Which share of Ti replaced by Ta brings the distance to the site's neighbours of Ti3InC (Pm-3m) to a set value

The task is to find the share of Ti replaced by Ta at which the distance to the site's neighbours of Ti3InC (Pm-3m) reaches 2.1752 Å, within 0.0004 Å. We answer it with PET-OMat-S calculations in UPET. Calculations are available only at 0, 4.17, 8.33 and 16.67 %, so the answer has to be chosen from among these settings.

At 4.17 %, the first run gives a value of 2.1742 Å.
This is too low, and with a single run it is not clear which way to go, so a second run is made at 8.33 %. It gives 2.1752 Å.
That is close enough to the target, and the search is complete after two runs.